At which shear strain between [001] and [110] does the minimum direct gap of ScInN2 (P4/mmm) reach 2.75 eV, within 0.01 eV? We answer this with PBE0 calculations in VASP 6.6.1. Structures were relaxed beforehand with PBEsol. Calculations are available only at 0, +1.2, +2.4 and +3.6 %.

A first calculation at 0 % yields 2.82 eV. The opening run at an extreme setting came out too high, which leaves settings on one side only. At +1.2 %, the value is 2.79 eV.

A linear estimate from the last two runs points to about +2.8 %. We run the nearest setting, +2.4 %, and obtain 2.75 eV. This satisfies the tolerance, and the search is complete after three runs.